**Search for a target maximum zone-centre phonon frequency without LO shift among crystals of space group P4/mmm**

The aim was to find which of 9 crystals of space group P4/mmm has a maximum zone-centre phonon frequency without LO shift of 335.3 cm⁻¹, within 20.0 cm⁻¹. Candidates were calculated one after another using PBEsol in the unnamed code. Earlier calculations provide the mean nearest-neighbour distance for every candidate. These values are given in the following table.

| candidate | mean nearest-neighbour distance (Å) |
|---|---|
| RbKNb2O6 | 2.17 |
| Ni5SiAs | 2.36 |
| Ti2Ru3W | 2.62 |
| Ta2NbVC4 | 2.19 |
| HfTiAsC | 2.38 |
| Hg3BN3 | 1.95 |
| ZrRu2PbO6 | 2.09 |
| Al5Mo3 | 2.68 |
| Ca2TiSnO6 | 2.09 |

For crystals of space group P4/mmm, earlier results indicate that the maximum zone-centre phonon frequency without LO shift is mostly lower where the mean nearest-neighbour distance is larger. The choice of candidates follows this trend.

The first candidate was Ca2TiSnO6, with a maximum zone-centre phonon frequency without LO shift of 826.3 cm⁻¹. With the result above the target, we turned to HfTiAsC, whose mean nearest-neighbour distance of 2.38 Å is larger. It yielded 483.9 cm⁻¹. The last result exceeded the target. We therefore moved to a larger mean nearest-neighbour distance and calculated Ti2Ru3W (2.62 Å), obtaining 330.2 cm⁻¹. It is therefore the crystal that was looked for. The search required three runs.